This search looks for the share of Ni replaced by Pd at which the density of FeNi3 (Cu3Au type) equals 9.03 g/cm³, with a tolerance of 0.09 g/cm³. The calculations are done with PET-OMat-S in UPET. No setting other than 0, 16.7, 66.7, 83.3 and 100 % is available for a run.

The first run, at 66.7 %, gives 10.07 g/cm³. The value is above the target, but the direction of change is not yet known. At 83.3 %, a second run gives 10.34 g/cm³.

A straight line through the last two runs reaches the target at about 3 %. The nearest available setting is 0 %, which gives 8.75 g/cm³. A linear estimate from the last two results puts the target near 15 %. The closest setting available, 16.7 %, gives 9.08 g/cm³. This meets the tolerance. The search is complete.